Using VASP and PBE, we look for the biaxial strain in the (010) plane at which the calculated minimum direct gap of WO3 (Cmcm) equals 1.37 eV, allowing a deviation of 0.01 eV. The calculations in this exercise can only be run at the following settings: 0, +0.8, +1.6 and +2.4 %.

At 0 %, where we start, the calculation gives 1.44 eV. Since the first run already sat at an end of the range and came out too high, the search can only move the other way. +0.8 % gives 1.37 eV. This meets the target of 1.37 eV within the tolerance, and the search is complete.